We want the biaxial strain in the (100) plane at which TiSe2O6 (P2_1/c) has a density of 3.784 g/cm³, within 0.020 g/cm³. The calculations for this are done with PBE in Quantum ESPRESSO 7.5. We can only run the calculations at the following settings: -3, -1.5, 0, +1.5 and +3 %. Values in between are not available.

We start at 0 % and get 3.694 g/cm³.

Our result is too low, so we need to move the setting. We know that stretching a crystal usually lowers its density. That points us to −1.5 %, which gives 3.777 g/cm³. This falls within the tolerance, so the search is finished.